The task is to find the pressure at which Co3Pt (Cu3Au type) has a maximum zone-centre phonon frequency without LO shift of 292 cm⁻¹, within 2 cm⁻¹. I use EAM calculations in LAMMPS for it. I can run the calculations at 0, 5, 10, 15 and 20 GPa and at no other settings.

My first run is at 0 GPa. It gives 278 cm⁻¹.

A value below the target came from the very first run, which used an extreme setting. Only the settings on the opposite side are left, and 5 GPa is tried next, giving 292 cm⁻¹.

That is within the tolerance, and the search stops here.